Target band gap of MgMoN2 (P6_3/mmc): scan over biaxial strain in the (0001) plane

This search looked for the biaxial strain in the (0001) plane at which MgMoN2 (P6_3/mmc) had a band gap of 1.0 eV, within 0.1 eV. All runs used G0W0@PBEsol in VASP. The crystal structures had been relaxed beforehand with PBEsol. Runs could be carried out only at -1.5, 0, +1.5 and +3 %.

At 0 %, the first calculation gave 1.3 eV.

This came out too high, but one run alone did not show the direction, so a second run followed at -1.5 %, giving 1.4 eV.

The result moved further from the target, so the search switched direction to +3 %, giving 0.7 eV.

A linear estimate from the last two runs put the target at about +1.1 %, so we ran at +1.5 %, the closest setting available. It gave 1.0 eV.

At +1.5 %, the value of 1.0 eV met the target of 1.0 eV. In total, four runs were needed.